Using PBEsol in GPAW, we searched for the biaxial strain in the (111) plane giving a density of 4.105 g/cm³ for Al2Cu (antifluorite), to within 0.004 g/cm³. The search was limited to the settings for which runs were possible, namely -0.5, 0, +0.5 and +1 %.

Starting at +1 %, we obtained 4.074 g/cm³.

Because stretching a crystal usually lowers its density, and the value so far was too low, we moved to +0.5 %. It gave 4.103 g/cm³. The value was within the tolerance, which ended the search.